Among 15 crystals of space group P-43m, one with a mean nearest-neighbour distance of 2.619 Å ± 0.040 Å is to be found. PBEsol calculations in Quantum ESPRESSO 7.5 are made for one candidate at a time.

Known values of mean atomic mass for all candidates are given in the following table.

| candidate | mean atomic mass (u) |
|---|---|
| Si7Ge | 33.7 |
| Ti4PdPt3Ge4 | 97.8 |
| Ca4Cl5F3 | 32.9 |
| Cd3PbTe4 | 131.9 |
| B4AsN3 | 20.0 |
| Na3LiCl4 | 27.2 |
| B4P3N | 18.8 |
| InB3Sb4 | 79.3 |
| Li4Al4SiGe3 | 31.8 |
| Hf4Ni4SiPb3 | 133.2 |
| Al4As3N | 43.3 |
| In4BiP3 | 95.1 |
| Na3CaYSe4 | 57.1 |
| TaCu3Te4 | 110.2 |
| ZnHg3Te4 | 147.2 |

Earlier results for crystals of space group P-43m show that those with a higher mean atomic mass mostly have a larger mean nearest-neighbour distance. This was used to guide the choice of candidates.

A first calculation for Na3LiCl4 yields 2.497 Å. The value lies below the target, and a candidate with a higher mean atomic mass is taken: Al4As3N (43.3 u), which gives 2.161 Å. For Al4As3N, the value moved away from the target, contrary to the rule of thumb. The mean atomic mass is therefore not the only factor, and the search goes on. Since the value is too low, a higher mean atomic mass is looked for. TaCu3Te4 (110.2 u) is chosen and gives 2.590 Å. This crystal is therefore the one that was sought, and the search ends after three runs.